# Search over the biaxial strain in the plane normal to [111] for a target energy above the undeformed crystal of Cu3N (Pm-3m)

I wanted to know at which biaxial strain in the plane normal to [111] the energy above the undeformed crystal of Cu3N (Pm-3m) would come to 4.8 meV/atom, within 0.2 meV/atom. This was worked out with LDA calculations in the unnamed code. We were able to run the calculations at +0.5, +1.5, +2 and +2.5 % and at no other settings.

I started at +1.5 %, which gave 1.8 meV/atom.

At this point the value was too low. From physics, the energy rises as the crystal is deformed further. Following this, +2.5 % was run next and gave 4.8 meV/atom.

As this was close enough to 4.8 meV/atom, the search was finished.